This search goes through 8 crystals of space group R-3m until one reaches a minimum direct gap of 1.13 eV within 0.05 eV. Calculations use PW91 in SIESTA, one candidate at a time. Before these calculations, all structures had been relaxed with PBE.

The candidates and their known mean atomic masses are listed here.

```
candidate,mean atomic mass (u)
K3Au3Sb2,119
BaCaF4,42
Pb4BiSb3O14,74
Zr4BiSb3O14,53
Sc3AlN4,27
Si4BiSb3O14,41
Sn4BiSb3O14,58
Pb2SeS,131
```

Previous results for crystals of space group R-3m show mean atomic mass and minimum direct gap moving in opposite directions in most cases, with a higher mean atomic mass usually paired with a smaller minimum direct gap. This guides the selection.

The first candidate is Sn4BiSb3O14, with a minimum direct gap of 2.13 eV. Above the target, so the search turns to a higher mean atomic mass. Pb4BiSb3O14, at 74 u, yields 1.24 eV. The result is above the target. We move to a higher mean atomic mass and try K3Au3Sb2 (119 u), which gives 1.16 eV. With this result, the sought crystal is found and the search is complete.